We want the biaxial strain in the (110) plane at which RuO2 (rutile) has a mean nearest-neighbour distance of 1.9629 Å, within 0.0020 Å. The calculations for this are done with MS1 in VASP. For this question, the runs are limited to -1.5, 0, +1.5 and +3 %. Other settings cannot be computed here.

We start at 0 % and get 1.9388 Å. The value so far is too low. Since stretching a crystal usually moves its atoms apart, the next run uses +1.5 %, and it gives 1.9511 Å. With a straight line through the two latest results, we expect the target near +2.9 %. The nearest setting we have is +3 %, and there we get 1.9630 Å. This result is within the tolerance, and we are done after three runs.